The aim is to find the share of As replaced by N at which In4SbAs3 (Pmm2) has a mean nearest-neighbour distance of 2.29 Å, within 0.02 Å. Each run is a PBE calculation in GPAW 26.7.0. Runs are possible at 0, 33.3, 66.7 and 100 % only.

A first calculation at 0 % yields 2.70 Å. Because the first run sat at the edge of the range and its value was too high, the search can only move in one direction. 33.3 % is next and yields 2.46 Å. The last two results, joined by a straight line, reach the target at about 57 %. At 66.7 %, the nearest available setting, the result is 2.38 Å. Moving further the same way, to 100 %, gives 2.28 Å. This is within the tolerance, and the search ends after four runs. By interpolation, the setting for exactly 2.29 Å is about 96.7 %.

The table lists every run above in the order of execution.

| share replaced (%) | mean nearest-neighbour distance (Å) |
|---|---|
| 0 | 2.70 |
| 33.3 | 2.46 |
| 66.7 | 2.38 |
| 100 | 2.28 |